## Lattice parameter c of CuBiH4 (Cmmm) as a function of pressure

We want the pressure at which CuBiH4 (Cmmm) has a lattice parameter c of 3.0588 Å, to within 0.0010 Å. The runs below use PBE+D3(BJ) in VASP 6.6.1. For this question, the choice is limited to 0, 1, 2 and 4 GPa, since those are the only settings at which runs are possible.

At 0 GPa, the result is 3.0462 Å.

Starting from an extreme setting, the first result was too low. Settings on that side are exhausted by definition, so we move inward to 2 GPa. The result there is 3.0628 Å.

Since the results at 0 GPa and 2 GPa bracket the target, we try 1 GPa, which lies between them. The result is 3.0557 Å.

The search ends without a match. Settings 1 GPa and 2 GPa are adjacent and bracket the target of 3.0588 Å, yet both miss the tolerance. Of the two, 1 GPa comes closest with 3.0557 Å. Interpolating linearly between them puts the target at roughly 1.4 GPa.